### MgSiO3 (Pbcn): finding the biaxial strain in the (001) plane that gives the wanted in-plane stress

Question: at which biaxial strain in the (001) plane does the in-plane stress of MgSiO3 (Pbcn) reach -6.5 GPa, within 0.6 GPa? Calculations with PET-OMAD-S+D3(BJ) in UPET are used to find out. Runs can be done only at -2.4, -1.2, +1.2 and +2.4 %.

At +2.4 % the result is 5.2 GPa.

Current value too high. As more stretching needs more tensile stress, +1.2 % is the setting to try now. It gives 2.8 GPa.

Drawing a straight line through the two latest results points to roughly -3.4 %. At -2.4 %, the nearest setting, the value is -6.3 GPa.

This meets the target of -6.5 GPa. Search ends.

Below are the runs, in the order they were done.

```json
[
  {"strain (%)": 2.4, "in-plane stress (GPa)": 5.2},
  {"strain (%)": 1.2, "in-plane stress (GPa)": 2.8},
  {"strain (%)": -2.4, "in-plane stress (GPa)": -6.3}
]
```